Calculations with PET-OMAD-S+D3(BJ) in UPET serve to determine the biaxial strain in the (0001) plane at which AlInO3 (R3m) reaches a c-axis lattice thermal conductivity at 300 K of 27.8 W/(m K), within 0.1 W/(m K). Calculations can be carried out only at the following settings: -1.5, -1, -0.5 and 0 %.

The search starts at −0.5 %, which gives 26.8 W/(m K).

This is too low, and one run does not show which way to go, so a second run is made at −1.5 %. It gives 28.5 W/(m K).

The last two runs, joined by a straight line, put the target near −1.09 %. −1 % is the closest available setting and gives 27.7 W/(m K).

That result lies within the tolerance, so the search stops here after three runs.